**A target longitudinal speed of sound among crystals that contain vanadium**

Among 9 crystals that contain vanadium, which one has a longitudinal speed of sound of 6.294 km/s, within 0.100 km/s? We calculate the longitudinal speed of sound one candidate at a time with PET-MAD-S 1.6 in UPET 0.3.1.

From earlier calculations we already know the volume per atom of each candidate, which is listed here:

\begin{tabular}{lrr}
\hline
candidate & structure & volume per atom (Å³) \\
\hline
NbVN2 & P3m1 & 11.82 \\
ScHfVW2Mo & Cm & 17.74 \\
NbVCN & P-6m2 & 11.71 \\
Ta3V3GaGe & R3 & 15.29 \\
Sr2VGaO6 & P4/mmm & 11.49 \\
VN & wurtzite & 10.66 \\
VWSi2 & Pmmm & 13.37 \\
Zr2VCN2 & P3m1 & 11.25 \\
LaLuV2O8 & I-4m2 & 13.95 \\
\hline
\end{tabular}

So, going by earlier results for crystals that contain vanadium, a larger volume per atom mostly means a lower longitudinal speed of sound, and that is how the candidate is chosen.

1. Our first pick is Zr2VCN2. It comes out at 7.981 km/s.
2. The value lies above the target. A crystal with a larger volume per atom should help, so LaLuV2O8 (13.95 Å³) is next, giving 5.597 km/s.
3. Drawing a straight line through the last two points, the target should sit near a volume per atom of 13.16 Å³. The closest remaining candidate is VWSi2, at 13.37 Å³, which gives 5.904 km/s.
4. Following a straight line through the last two results lands at a volume per atom near 12.63 Å³. NbVN2, at 11.82 Å³, is the nearest remaining match, and it gives 6.760 km/s.

So here is where the search ends up. Going by the results so far and the rule we used to steer it, the crystal we want should have its volume per atom somewhere between 11.82 Å³ and 13.37 Å³, but none of the untried candidates falls in that window. After four runs, the closest we got was the value of VWSi2, at 5.904 km/s.